## Choosing the thickness of a film with (110) faces that gives CaC2 (I4/mmm) its target electron affinity

We seek the thickness of a film with (110) faces at which CaC2 (I4/mmm) has an electron affinity of 3.227 eV (tolerance 0.009 eV). The electron affinity is calculated with r2SCAN, using VASP 6.6.1. The runs are restricted to 8.1, 10.8, 13.5 and 16.2 Å, and no other settings are available.

At 10.8 Å the result is 3.345 eV.

The result is too high. To find the direction a second run is needed: at 13.5 Å it gives 3.382 eV.

Since the last step went the wrong way, 8.1 Å, on the opposite side, is tried next, giving 3.231 eV.

This is within the tolerance of the target, so the search ends here.